Calculations with PBEsol in VASP 6.6.1 were made, one candidate at a time, to find which of 16 crystals of space group P-62m reached a maximum zone-centre phonon frequency without LO shift of 3714.70 cm⁻¹, within 100.00 cm⁻¹.

Each candidate's mean atomic mass was available in advance and is shown in the table below.

| candidate | mean atomic mass (u) |
|---|---|
| TiTaSi | 86 |
| Hf3P2S3 | 87 |
| Ca2AsH3O6 | 21 |
| K5LiSe3 | 49 |
| Zr3Al3NiCu2 | 60 |
| ZrPdSi | 75 |
| InPd5 | 108 |
| CsO | 74 |
| Zr3Al3Cu2Pt | 75 |
| SrP | 59 |
| Ca2H3NO6 | 16 |
| Cs5AgTe3 | 128 |
| InAg5 | 109 |
| K5NaSe3 | 51 |
| Mg2SnF6 | 31 |
| Ta2WN3 | 98 |

Among crystals of space group P-62m, earlier results had shown that a higher mean atomic mass was mostly accompanied by a lower maximum zone-centre phonon frequency without LO shift. I used this to choose the next candidate. Starting with Cs5AgTe3, the maximum zone-centre phonon frequency without LO shift was found to be 131.70 cm⁻¹. Since the result was too low, the next candidate was chosen with a lower mean atomic mass. This was Mg2SnF6 (31 u), which gave 455.03 cm⁻¹. As the result lay below the target, Ca2H3NO6 was taken next for its lower mean atomic mass of 16 u, and it gave 3706.01 cm⁻¹. With this result the crystal being looked for had been found, after three runs.